The question addressed here is at which biaxial strain in the (0001) plane the mean nearest-neighbour distance of TaN (WC type) comes to 2.219 Å, allowing a deviation of 0.001 Å. Calculations with PBE, run in CP2K 2026.2, are used to answer it. Calculations in this data set can be run only at -3, -2, -1 and 0 %, and no intermediate settings are available.

The first run, at -2 %, gives 2.209 Å. The value so far was too low, and since stretching a crystal usually moves its atoms apart, the search moved to 0 %, which gave 2.228 Å. Drawing a straight line through the two most recent results puts the target at about -0.9 %. The closest setting that can be used is -1 %, which gives 2.218 Å. As this lies within the tolerance of the target, the search ended at this point.